Zr2Hf2NbC3N2 (Imm2): finding the biaxial strain in the (100) plane that gives a chosen density

Which biaxial strain in the (100) plane brings the density of Zr2Hf2NbC3N2 (Imm2) to 10.417 g/cm³, within 0.030 g/cm³? Calculations with PBEsol, carried out in VASP 6.6.1, settle this. Calculations can be run only at the settings -4.5, -3, -1.5 and 0 %.

At −1.5 %, the calculation yields 9.991 g/cm³.

The value so far is too low. It is known that stretching a crystal usually lowers its density. The next setting is therefore −3 %, on the side this points to. It gives 10.206 g/cm³.

By a linear estimate, the target lies at about −4.5 %. The closest setting we can use is −4.5 %, which gives 10.424 g/cm³.

The result falls within the tolerance around the target. The search is complete after three runs.